Task: which of 14 crystals that contain zinc has an effective hole mass of 0.23 mₑ, within 0.02 mₑ? We calculate the effective hole mass with r2SCAN in the unnamed plane-wave code, one candidate at a time. Earlier calculations give the band gap of each candidate. The table lists them.

| candidate | structure | band gap (eV) |
|---|---|---|
| Ca2ZnWO6 | I4/m | 3.397 |
| Zn4TeSe3 | P3m1 | 1.040 |
| NaScZn4P4 | P2/m | 0.314 |
| ZnCd2Se3 | Imm2 | 1.194 |
| Zn3HgSe2S2 | P3m1 | 1.182 |
| Ba2ZnCdSe2O2 | Pm | 0.852 |
| Zn2SeS | R3m | 2.059 |
| ZnSiSbAs | I2_12_12_1 | 0.700 |
| ZnSi2SnO7 | C2 | 3.892 |
| ZnSiP2 | P-4m2 | 0.991 |
| CaMg2ZnCd2Se6 | Cm | 2.043 |
| MgZn4S5 | I-4m2 | 2.890 |
| ZnBe3SeS3 | R3m | 2.018 |
| ZnCu2SiSeS3 | Cm | 1.440 |

This rule holds for crystals that contain zinc in earlier results: if the band gap is larger, the effective hole mass is mostly larger too. It guides the search.

For Zn3HgSe2S2, the first candidate, the effective hole mass is 0.35 mₑ.

The result is too high, so we go to a smaller band gap. The next candidate is Ba2ZnCdSe2O2 (band gap 0.852 eV). We get 0.56 mₑ.

The rule of thumb fails for Ba2ZnCdSe2O2. Its result moved away from the target. So the band gap alone does not decide it. We go on. With the result above the target, NaScZn4P4 is calculated next, as its band gap of 0.314 eV is smaller. This yields 0.23 mₑ.

This matches the target of 0.23 mₑ. The search ends here.